The aim is to find, among 13 films with (0001) faces, a crystal whose work function is 2.7 eV within 0.1 eV. Each candidate is calculated in turn with PBE in SIESTA 5.4.2. Each candidate's mean nearest-neighbour distance is known from earlier calculations and appears in the following table.

\begin{tabular}{lrrr}
\hline
candidate & crystal structure & film & mean nearest-neighbour distance (Å) \\
\hline
Al(0001) & P6\_3/mmc & 16.2 Å & 2.8442 \\
Ag(0001) & – & 7 Å, Ag at the surface & 2.8521 \\
ScCd3(0001) & – & 7 Å, Cd at the surface & 3.0806 \\
Lu(0001) & hcp & 13.7 Å & 3.3625 \\
Ti(0001) & hcp & 16.2 Å & 2.7990 \\
Zr3N2(0001) & R-3c & 7.8 Å & 2.1591 \\
Ca2LaY(0001) & – & 9 Å, Ca at the surface & 3.5543 \\
MgAl2(0001) & – & 7 Å, Al at the surface & 2.9604 \\
ScZn2Cd(0001) & – & 7 Å, Zn at the surface & 2.8982 \\
Mg3Au(0001) & P6\_3/mmc & 17.1 Å & 2.7787 \\
La3Y(0001) & – & 9 Å, La at the surface & 3.6561 \\
Re(0001) & P6\_3/mmc & 11.2 Å & 2.6925 \\
VSi2(0001) & P6\_422 & 6.3 Å & 2.5017 \\
\hline
\end{tabular}

The choice rests on earlier results for films with (0001) faces, in which a larger mean nearest-neighbour distance mostly comes with a smaller work function.

First up is Ca2LaY(0001), with a result of 1.8 eV. Since the value is too low, ScCd3(0001) follows, with its smaller mean nearest-neighbour distance of 3.0806 Å. The result is 3.5 eV. Linear estimate from the last two results: a mean nearest-neighbour distance of about 3.3035 Å. The closest remaining candidate is Lu(0001), at 3.3625 Å, giving 2.7 eV. Its result matches the target of 2.7 eV within the tolerance, and the search stops after three runs.